The transverse strain of TiSnPb2O6 (Fm-3m) as a function of strain along [110] under uniaxial stress

The question taken up next concerns TiSnPb2O6 (Fm-3m): which strain along [110] under uniaxial stress gives it a transverse strain of -0.42 %, to within 0.05 %? It is settled by calculations with MACE-MPA-0 in MACE. Calculations are available at -2, -1, +1 and +2 % and at no other settings.

The first run, at +1 %, gives -0.29 %.

It is known that a crystal that is stretched in one direction usually shrinks across it. Given a value that is too high, the search turns to +2 %, where the result is -0.53 %. Both +1 % and +2 %, adjacent in the list of settings, give results on opposite sides of the target of -0.42 %, and neither is close enough. The nearer is +2 %, with -0.53 %. Interpolating linearly between them gives about +1.5 %.